**Search over biaxial strain in the (001) plane for a prescribed minimum direct gap of BaSrHfTiO6 (Pmmm)**

To identify the biaxial strain in the (001) plane giving a minimum direct gap of 2.349 eV (tolerance 0.006 eV) for BaSrHfTiO6 (Pmmm), we performed PBE calculations in GPAW at several settings. Runs are available at -0.5, 0, +0.5 and +1 % and at no other settings.

Starting at 0 %, we obtain 2.439 eV. The value exceeds the target. To establish the direction of change, we ran a second calculation at +0.5 %, which yields 2.396 eV. The last two values, joined by a straight line, point to about +1.05 %. Since +1 % is the closest available setting, it was used next and gives 2.352 eV. As this falls within the tolerance, the search stops, having taken three runs in total.